Which of 12 crystals that contain magnesium has a band gap of 1.6 eV, within 0.1 eV? Calculations with PBEsol+SOC in GPAW are run for one candidate at a time. Before these calculations, all structures had been relaxed with PBEsol. The candidates and their known mean atomic masses are listed below.

```
candidate	structure	mean atomic mass (u)
MgSe	rock salt	51.64
Mg2ZnCdTe4	P-4m2	92.10
Ca2Mg2ScHfGe4	Amm2	64.27
MgCd3Se2S2	Cmm2	72.95
MgS2	Pa-3	29.48
CsKMgTe2	P-4m2	90.30
MgO	rock salt	20.15
MgZnTe2	P-4m2	86.22
MgSiAs2	I-42d	50.56
MgTe2	Pa-3	93.17
Mg2SeS	P3m1	39.91
MgScSe2I	I-4m2	70.82
```

For crystals that contain magnesium, the band gap has mostly decreased as the mean atomic mass increased in earlier results. The choice of the next candidate follows this pattern.

For the first candidate, MgCd3Se2S2, the band gap is 1.1 eV.

The value falls short of the target, so the search moves to a lower mean atomic mass. The next candidate, Ca2Mg2ScHfGe4, has 64.27 u. It yields 0.0 eV.

For Ca2Mg2ScHfGe4, the value moved the wrong way. The mean atomic mass alone does not determine the result. Further candidates are examined. Since the result is too low, a candidate with a lower mean atomic mass is chosen. MgS2 has a mean atomic mass of 29.48 u and gives 2.3 eV.

A straight line through the last two results puts the target at a mean atomic mass of about 40.07 u. Of the remaining candidates, Mg2SeS comes nearest, with 39.91 u. It gives 2.6 eV.

Contrary to the expected trend, Mg2SeS takes the value further from the target. This shows that the mean atomic mass is not the only factor. The search continues. Since the result is too high, a candidate with a higher mean atomic mass is chosen. MgSe has a mean atomic mass of 51.64 u and gives 1.6 eV.

MgSe meets the target with 1.6 eV. The search needed five runs.